Which biaxial strain in its plane gives Mo4Te6SeS (single layer) a mean nearest-neighbour distance of 2.6361 Å, within 0.0010 Å? Calculations with PET-MAD-S 1.6, carried out in UPET, settle this. The accessible settings are limited to -3, -1.5, 0, +1.5 and +3 %.

A first run at -3 % gives 2.6195 Å. The value so far is too low. It is known that stretching a crystal usually moves its atoms apart. The next run therefore uses 0 %, which gives 2.6310 Å.

A linear estimate from the last two results points to about +1.3 %. The closest setting that can be used is +1.5 %. It yields 2.6357 Å. This result is within the tolerance. No further run is needed.